The aim is to find, among 11 crystals that contain boron, one with a band gap of 4.63 eV, to within 0.30 eV. Candidates are calculated one after another with HSE06@PBE, using GPAW. All structures used here come from an earlier relaxation with PBEsol. The table below gives the known mean atomic mass of each candidate.

| candidate | mean atomic mass (u) |
|---|---|
| AlB2N3 (I-4m2) | 15 |
| Al2InB5N8 (I-4m2) | 21 |
| Mg2BeB2O6 (Pnn2) | 16 |
| AlBO3 (R-3c) | 17 |
| Ga2B2PN3 (Amm2) | 29 |
| YInB2N4 (P2/m) | 35 |
| AlB3P4 (P-4m2) | 23 |
| Ga2BP3 (I-4m2) | 41 |
| AlInBN3 (P3m1) | 32 |
| Al3GaInBP6 (Cm) | 39 |
| NaAgB2Se4 (I422) | 59 |

The choice is guided by a trend seen earlier for crystals that contain boron. Those with a higher mean atomic mass mostly show a smaller band gap.

Candidate 1 is YInB2N4. The calculation gives 3.23 eV. That is below the target, so the next candidate has a lower mean atomic mass: Ga2B2PN3, at 29 u. It gives 1.54 eV. The calculation for Ga2B2PN3 moved away from the target. The mean atomic mass does not decide everything, and the search continues from here. Since the value lies below the target, we take AlB2N3, whose mean atomic mass is lower at 15 u. Its result is 4.58 eV. So this crystal meets the target 4.63 eV, and no further candidates need to be checked.